On finding a specified density among crystals that contain nickel

Calculations with PBEsol in VASP are used to find, among 11 crystals that contain nickel, one with a density of 8.870 g/cm³ within 0.100 g/cm³. Each calculation treats a single candidate.

The following table lists the candidates together with the mean atomic mass of each, already known.

```
candidate    structure  mean atomic mass (u)
NiCu2Ag         P2_1/m                  73.4
Ni3Pt2MoSi6       P4mm                  69.2
ZnNiS4          P2_1/c                  42.1
Al3NiRh2        P4/mmm                  57.6
TiNi3PtSi         P3m1                  74.5
Fe2NiB            Pnma                  45.3
Mn2Ni5Pt          Cmmm                  74.8
MnInNiAu      P4_2/mmc                 106.4
TiVMnNi           P4mm                  53.1
FeNi           WC type                  57.3
Fe4Co6NiPt        Fmm2                  69.2
```

For crystals that contain nickel, previous calculations indicate that the density is mostly higher where the mean atomic mass is higher. The candidates are selected on this basis.

The search begins with Fe4Co6NiPt. Its density is 10.333 g/cm³. Being above the target, the result points to a crystal with a lower mean atomic mass. For FeNi, with 57.3 u, the calculation gives 8.858 g/cm³. This is the crystal that was looked for, and the search stops here.